Suppose we want a crystal with a band gap of 1.7 eV, give or take 0.1 eV, among 13 crystals that contain tin. We calculate the band gap of the candidates one by one with PBE+U, using VASP 6.6.1. Before these calculations, the structures had been relaxed with another method, PBEsol.

Here are the candidates with their mean atomic mass, which is known in advance.

```
candidate,structure,mean atomic mass (u)
Ca3Ti2SnO9,Cmmm,31.9
SnO2,P4_2/nmc,50.2
TiSiSn2O8,P3m1,36.8
HoOs2Sn2,I4/mmm,156.6
Ti2GeSnO8,Pmmm,34.6
Si3SnO8,Cmmm,27.6
Cu6MoSnS8,Pm,53.3
Sr3Ti2SnO9,Cmmm,41.4
HfSnS4,P2_1/m,70.9
NiSnBi2O6,R3,69.1
Ti2SnPbO6,P4/mmm,51.8
ZnSnO3,C2/m,46.4
Ti2SnPb3O9,Cmmm,65.3
```

To choose among the candidates, we relied on a trend seen in earlier results for crystals that contain tin: a higher mean atomic mass mostly goes with a smaller band gap.

1. We start with Cu6MoSnS8. Its band gap is 0.3 eV.
2. This is too low, so we next take a crystal with a lower mean atomic mass: Si3SnO8, whose mean atomic mass is 27.6 u. It gives 3.4 eV.
3. From a linear estimate based on the last two results, a mean atomic mass of about 41.7 u should reach the target. The best match left is Sr3Ti2SnO9, at 41.4 u, which gives 3.0 eV.
4. Since we are above the target, we look for a higher mean atomic mass. For Ti2SnPbO6 it is 51.8 u, and the result is 1.8 eV.

This crystal fulfils the target of 1.7 eV. It is the one we were looking for, found after four runs.